Which of 9 crystals of space group I-4m2 has a Debye temperature of 263 K, within 6 K? We answer this by calculating the Debye temperature of one candidate after another with r2SCAN in GPAW.

For each candidate, the mean atomic mass is available in advance, as listed below.

| candidate | mean atomic mass (u) |
|---|---|
| Ga2AgAsSe2 | 80.03 |
| Al2CuAsSe2 | 58.40 |
| ZnCd2Te3 | 112.17 |
| Ga2AgAsS2 | 64.39 |
| Zn3Te2Se | 88.39 |
| Cd3Se2S | 87.87 |
| Al3As2P | 43.63 |
| Zn2HgTe2Se | 110.92 |
| In2AgAsSe2 | 95.06 |

The choice of candidates follows a trend from earlier results for crystals of space group I-4m2: a higher mean atomic mass mostly comes with a lower Debye temperature.

Cd3Se2S is calculated first and gives a Debye temperature of 193 K. To raise the result, we select Ga2AgAsS2, with a lower mean atomic mass of 64.39 u. Its value is 283 K. This is above the target, so a crystal with a higher mean atomic mass is next: Ga2AgAsSe2, with 80.03 u. It gives 241 K. The results indicate that the wanted crystal should have a mean atomic mass between 64.39 u and 80.03 u, in line with the rule used to select candidates. None of the candidates not yet computed lies in this range. The closest value obtained was 283 K, for Ga2AgAsS2, with 263 K as the target. The search comprised three runs in total.